Which of the 11 crystals of three elements has a minimum direct gap of 1.0 eV, to within 0.1 eV? Calculations with rev-vdW-DF2 in VASP answer this, taking one candidate at a time.

The table lists the formation energy of each candidate as obtained in earlier calculations.

| candidate | structure | formation energy (eV/atom) |
|---|---|---|
| YTaO4 | P-4m2 | -3.293 |
| Ga2NCl | Pmn2_1 | -0.435 |
| Mo4TeSe7 | Cm | -0.622 |
| W3Se2S4 | Cm | -0.824 |
| Ge3SnO4 | Pm | -1.302 |
| GePSe3 | C2/m | -0.132 |
| GaBP2 | P-6m2 | 0.464 |
| CdSn3S4 | C2/m | -0.546 |
| Al4Se3S | Cm | -0.800 |
| PbC2O4 | P-1 | -1.325 |
| ZrSO | P3m1 | -2.536 |

The choice is guided by earlier results for crystals of three elements, in which a higher formation energy was mostly accompanied by a smaller minimum direct gap.

PbC2O4 is calculated first. Its minimum direct gap is 2.7 eV. Since the value lies above the target, GaBP2 is chosen for its higher formation energy of 0.464 eV/atom. It yields 1.0 eV. This is the crystal sought. The search is complete after two runs.